Calculations with PBE in SIESTA 5.4.2 were made one candidate at a time to find which of 15 films that contain zinc had an electron affinity of 2.73 eV, with a tolerance of 0.06 eV. The crystal structures had been relaxed beforehand with PBEsol.

Values of the band gap, known for each candidate from earlier work, are given in the table below.

```
candidate          crystal structure    film  band gap (eV)
ZnBe3O4(110)                    Amm2   6.4 Å          2.731
MgZn4O5(100)                     I-4   7.2 Å          1.377
Mg2Zn2CdS5(11-20)                R3m   7.9 Å          2.783
ZnGeN2(100)                   Pna2_1   5.4 Å          1.731
MgZnTe2(11-20)                   R3m   6.6 Å          2.115
ZnCd2S3(100)                      C2   6.0 Å          2.265
Zn2SeS(100)                   Pmn2_1   3.9 Å          3.488
Zn3CdHgS5(11-20)                 R3m   5.9 Å          2.317
Zn5TeSe3S(010)                  Imm2   8.0 Å          1.869
Zn3Hg2SeS4(11-20)                R3m   7.9 Å          1.938
ZnSnO3(001)                     C2/m  15.1 Å          1.753
Zn2CdHgS4(010)                    Cm   7.9 Å          2.131
Zn3CdO4(010)                      Cm   6.6 Å          1.330
Zn5Te2S3(100)                     C2   8.9 Å          1.407
Zn5TeSe2S2(11-20)                R3m   7.9 Å          2.351
```

The selection was guided by earlier results for films that contain zinc, in which the electron affinity was mostly smaller where the band gap was larger.

The first crystal calculated was Zn3CdHgS5(11-20). Its electron affinity came out at 3.66 eV. This was too high, so a crystal with a larger band gap was taken next: ZnBe3O4(110), whose band gap was 2.731 eV. It gave 3.34 eV. Since the result was too high, the search moved to Zn2SeS(100), a crystal with a larger band gap of 3.488 eV. Its value was 2.73 eV. This crystal matched the target, and the search was complete after three runs.